**Selecting among crystals that contain magnesium by band gap**

Which of 12 crystals that contain magnesium has a band gap of 4.963 eV, within 0.200 eV? To answer this, the band gap is calculated for one candidate at a time with LDA in Quantum ESPRESSO. The table below gives the volume per atom of each candidate, taken from earlier calculations.

```
candidate  structure  volume per atom (Å³)
YMg2        P6_3/mmc                24.663
SrMgO2        P4/mmm                13.375
Mg3CdSe4       P-43m                25.759
Mg2TeS          P3m1                26.640
MgSiN2           R3m                10.565
CaMg4O5         Immm                 9.905
MgCl2           R-3m                20.917
MgO        rock salt                 9.023
BaMg2As2       P-3m1                25.672
SrMgScCd        P4mm                25.695
MgS              R3m                21.873
SrMg2       P6_3/mmc                29.068
```

Previous work on crystals that contain magnesium shows that a larger volume per atom usually goes with a smaller band gap. Within crystals that contain magnesium, this serves as a guide when choosing which candidate to calculate.

Beginning with MgSiN2, the result is 1.647 eV. This is too low, so the next candidate has a smaller volume per atom: MgO, with 9.023 Å³. It gives 5.038 eV. The target is reached with MgO, at 5.038 eV.